**Finding the biaxial strain in the (010) plane at which MnSiN2 (Pna2_1) reaches a target band gap**

Using VASP 6.6.1 with r2SCAN, runs at several settings were made to find the biaxial strain in the (010) plane at which the band gap of MnSiN2 (Pna2_1) is 2.384 eV, within 0.008 eV. Only the settings -1, -0.5, 0, +0.5 and +1 % were available for the runs.

A first run was made at 0 % and gave 2.469 eV. This is too high, and one run alone does not show which way to go, so a second run was made at -1 %, which gives 2.381 eV. This is close enough to the target of 2.384 eV, so the search ended after two runs. From interpolation between the runs, the setting that gives exactly 2.384 eV is about -0.966 %.